A transverse speed of sound of 3.776 km/s, within 0.060 km/s, was sought among 12 crystals of two elements by calculating one candidate at a time with Tersoff in LAMMPS. The mean atomic mass of each candidate is already known and is listed below.

| candidate | mean atomic mass (u) |
|---|---|
| Si7Ge3 (Cm) | 41.45 |
| Si7Ge5 (Cm) | 46.65 |
| Si9Ge (Cm) | 32.54 |
| Si13Ge (R3m) | 31.27 |
| Si11Ge (C2) | 31.80 |
| ZnO (zinc blende) | 40.69 |
| Si5Ge7 (Cm) | 54.07 |
| SiGe7 (Amm2) | 67.06 |
| SiGe (Imm2) | 50.36 |
| SiGe9 (R3m) | 68.18 |
| Si7C (P-43m) | 26.08 |
| Si5Ge9 (R3m) | 56.72 |

Among crystals of two elements, a higher mean atomic mass has been found in earlier results to go mostly with a lower transverse speed of sound, and the choice of candidates was guided accordingly.

First, Si5Ge7 was calculated, yielding a transverse speed of sound of 3.673 km/s.

Too low a result led to the choice of a crystal with a lower mean atomic mass, namely SiGe (50.36 u), which yielded 3.761 km/s.

Since the result corresponds to the target of 3.776 km/s, this crystal was taken as the one sought.